The search covers 9 crystals of space group P-6m2. Target: a maximum zone-centre phonon frequency without LO shift of 257.11 cm⁻¹, within 10.00 cm⁻¹. Each run is one PBE calculation in GPAW 26.7.0 for one candidate. Each candidate's volume per atom has been calculated before. The values are listed below.

<table>
<tr><th>candidate</th><th>volume per atom (Å³)</th></tr>
<tr><td>ZrTaSe2</td><td>21.767</td></tr>
<tr><td>Tl3ICl2</td><td>37.561</td></tr>
<tr><td>Li3BrCl2</td><td>18.689</td></tr>
<tr><td>CaPbO2</td><td>16.108</td></tr>
<tr><td>Cs3Br2Cl</td><td>48.222</td></tr>
<tr><td>CsBa2PCl2</td><td>38.144</td></tr>
<tr><td>RbBa2PCl2</td><td>36.601</td></tr>
<tr><td>Li6BiP</td><td>18.019</td></tr>
<tr><td>Cs2Cd2Br3Cl3</td><td>35.081</td></tr>
</table>

We use a trend from earlier results. In crystals of space group P-6m2, the maximum zone-centre phonon frequency without LO shift is mostly lower when the volume per atom is larger. We start with Tl3ICl2. The result is 147.52 cm⁻¹. The result is below the target. Next: a crystal with a smaller volume per atom, namely ZrTaSe2 (21.767 Å³). Result: 282.11 cm⁻¹. Too high. We move to a larger volume per atom and pick Cs2Cd2Br3Cl3, whose volume per atom is 35.081 Å³. This gives 223.75 cm⁻¹. The search ends here without a match. The results so far and the search rule place the wanted volume per atom between 21.767 Å³ and 35.081 Å³. No untried candidate falls in that range. The closest result is that of ZrTaSe2, at 282.11 cm⁻¹.